**Setting biaxial strain in the (001) plane to reach a given mean nearest-neighbour distance in MgSc6CdC2 (Fm-3m)**

Task: find the biaxial strain in the (001) plane at which the mean nearest-neighbour distance of MgSc6CdC2 (Fm-3m) reaches 2.4616 Å, within 0.0004 Å. Calculations with PBEsol in VASP. Runs are available only at -1.5, 0, +1.5 and +3 %.

Start at +3 %. Result: 2.4684 Å. The result is too high, and stretching a crystal usually moves its atoms apart. That points to +1.5 %, which was run next and gives 2.4618 Å. This is within the tolerance around the target of 2.4616 Å, so the search ends here after two runs.